## Candidates from films with (11-20) faces that contain oxygen with a target electron affinity

Which of 15 films with (11-20) faces that contain oxygen has an electron affinity of 4.203 eV, within 0.200 eV? The electron affinity is calculated for one candidate at a time with PBEsol in the unnamed plane-wave code. From earlier calculations, the band gap values are as follows.

| candidate | crystal structure | film | band gap (eV) |
|---|---|---|---|
| MgZn3O4(11-20) | R3m | 4.8 Å | 1.80 |
| In2O3(11-20) | R-3c | 11.0 Å | 0.62 |
| ScZnAlO4(11-20) | R3m | 8.0 Å | 3.07 |
| MgTiO3(11-20) | R3c | 7.6 Å | 3.07 |
| MgPbO3(11-20) | R3c | 5.4 Å | 0.88 |
| Zn3CdO4(11-20) | P3m1 | 4.9 Å | 1.32 |
| ZnCdO2(11-20) | P3m1 | 13.5 Å | 0.52 |
| HfCdO3(11-20) | R3c | 11.0 Å | 2.28 |
| CaZnO2(11-20) | R-3m | 8.0 Å | 1.37 |
| Sr2ScBiO6(11-20) | R-3 | 11.6 Å | 1.28 |
| Rb3Sr3Se2C3O7F3(11-20) | – | 8 Å, Se at the surface | 2.77 |
| La2MgHfO6(11-20) | R-3 | 11.4 Å | 3.84 |
| MgGaInO4(11-20) | R3m | 5.0 Å | 1.63 |
| Mg2Zn2Se3O(11-20) | – | 8 Å, O at the surface | 1.70 |
| Gd2O3(11-20) | P-3m1 | 5.6 Å | 1.66 |

The choice follows a trend seen in earlier results for films with (11-20) faces that contain oxygen: where the band gap is larger, the electron affinity is mostly smaller.

Run 1 is MgZn3O4(11-20). Its electron affinity is 3.884 eV. The value is below the target, so MgGaInO4(11-20) comes next. Its band gap, 1.63 eV, is smaller, and its result is 4.191 eV. This is the crystal that was looked for, after two runs.